Our target is a density of states near the Fermi level of 0.815 states/eV per atom for WMo (Cmmm), with a tolerance of 0.010 states/eV per atom. The setting we vary is the thickness of a film with (010) faces, and each run uses PBEsol in VASP 6.6.1. The available settings are 4.4, 6.7, 8.9 and 11.1 Å. Calculations at any other setting cannot be requested.

We start at 6.7 Å and obtain 0.891 states/eV per atom. The result lies above the target. A second run at 8.9 Å is needed to find the direction, and it gives 0.812 states/eV per atom. With that, the target is reached within the tolerance and the workflow stops.